**Which thickness of a film with (110) faces gives CdSe (zinc blende) the electron affinity we want?**

At which thickness of a film with (110) faces does the electron affinity of CdSe (zinc blende) reach 3.6 eV, within 0.1 eV? I answer this with HSE06@PBE calculations in GPAW. The crystal structures come from an earlier relaxation with PBEsol. Keep in mind that the calculations cover just 4.3, 6.5, 8.6 and 10.8 Å. Values in between were not computed.

Starting at 8.6 Å, I obtain 4.1 eV. The value is above the target. With a single run I cannot tell the direction, so I try 10.8 Å next and get 4.2 eV. Wrong direction. I therefore try 4.3 Å on the opposite side, which gives 3.6 eV. The result lies within the tolerance, so I am done after three runs.